Screening of crystals that contain oxygen for a target maximum zone-centre phonon frequency without LO shift

Among 12 crystals that contain oxygen, a crystal with a maximum zone-centre phonon frequency without LO shift of 824.24 cm⁻¹, within 20.00 cm⁻¹, is sought. Candidates are calculated one after the other with N12 in VASP 6.6.1.

Earlier calculations provide the volume per atom of every candidate, as shown below.

```
candidate,volume per atom (Å³)
As2SeO2 (I4/mmm),13.8
BeCu3O4 (P-43m),9.8
MgSiO3 (R3c),8.2
BaSiO3 (cubic perovskite),10.6
BaZn3O4 (Cmmm),15.4
Sb2SeO2 (I4/mmm),16.4
CaO (rock salt),13.4
K2O (rutile),25.6
MgTiO3 (R3c),10.0
VO2 (rutile),9.6
LuAuO2 (P6_3/mmc),15.5
SrTiO3 (I4/mcm),11.7
```

For crystals that contain oxygen, it is known from earlier results that a larger volume per atom mostly goes with a lower maximum zone-centre phonon frequency without LO shift. Candidates are chosen with this in mind.

A first calculation was made for LuAuO2, giving 684.00 cm⁻¹. Since the result was too low, SrTiO3 was chosen next for its smaller volume per atom of 11.7 Å³. A value of 822.04 cm⁻¹ was obtained. With this result, the crystal sought is identified, and the search is stopped.